# Finding the biaxial strain in its plane that gives Sn4Te3SeS4 (single layer) the mean nearest-neighbour distance we want

For Sn4Te3SeS4 (single layer), we look for the biaxial strain in its plane that brings the mean nearest-neighbour distance to 2.703 Å, within 0.002 Å. Each run uses PBEsol in GPAW 26.7.0. The settings we can actually compute are 0, +1, +2 and +4 %, and that is the full list.

Our first try is at 0 %, and it comes out at 2.686 Å. Right now we are too low. Here the physics helps: stretching a crystal usually moves its atoms apart. That points us to +2 %, which gives 2.709 Å. The results at 0 % and +2 % lie on either side of the target, so we pick +1 % in between and get 2.698 Å. The results for the neighbouring settings +1 % and +2 % straddle 2.703 Å, but neither comes within the tolerance. +1 % is the closer of the two and gives 2.698 Å. Joining the two results with a straight line, we reach 2.703 Å at about +1.5 %.

Let's put every run in one table, in the order we made them.

| strain (%) | mean nearest-neighbour distance (Å) |
|---|---|
| 0 | 2.686 |
| 2 | 2.709 |
| 1 | 2.698 |